# Matching a required minimum direct gap within crystals that contain oxygen

Which of 11 crystals that contain oxygen has a minimum direct gap of 3.754 eV, to within 0.100 eV? Each candidate is calculated in turn with HSEsol in VASP 6.6.1. The crystal structures were relaxed beforehand with PBEsol.

The table below gives the known mean atomic mass of every candidate.

```
candidate   structure  mean atomic mass (u)
BaSrTiO4         I4mm                 48.12
TiO2             Pbcn                 26.62
SnPbBi2O6         R-3                 83.99
ScGaO3            R-3                 32.54
SrTi2PbO6        P4mm                 48.65
TiSiO4          F-43m                 23.32
KBi4IO6        P6/mmm                 91.49
Al2O3            R-3c                 20.39
Ba2ZrTiO6       Fm-3m                 50.97
Y2ScAlO6        P-6m2                 34.57
HfTi2Pb3O9       P4mm                 69.32
```

In earlier results for crystals that contain oxygen, those with a higher mean atomic mass have mostly had a smaller minimum direct gap. This trend, which holds for crystals that contain oxygen, is used to guide the choice.

1. The search starts with SnPbBi2O6, which gives 2.712 eV.
2. As the result is too low, the search moves to a lower mean atomic mass, choosing HfTi2Pb3O9 (69.32 u). This gives 3.210 eV.
3. A straight line through the last two results puts the target at a mean atomic mass of about 53.29 u. Of the candidates left, Ba2ZrTiO6 comes nearest (50.97 u), and it gives 3.793 eV.

That matches the target of 3.754 eV, and the search stops after three runs.